Our aim is to tune the share of Ba replaced by Sr until the entropy at 298 K of BaLiP (P6_3/mmc) equals 32.8 J/(K·mol of atoms) within 0.1 J/(K·mol of atoms), with every step computed using PET-OMAD-S in UPET 0.3.1. The settings available for the runs are limited to 0, 25, 50 and 75 %.

The search opens with a run at 50 %, and the result is 31.8 J/(K·mol of atoms).

The value so far lies below the target. Since one run cannot show the direction to go, we try 0 % next and obtain 33.8 J/(K·mol of atoms).

If the last two results are joined by a straight line, the target falls at about 25 %. The closest setting on offer is 25 %, which gives 32.8 J/(K·mol of atoms).

With this result inside the tolerance, the search stops, having taken three runs in total.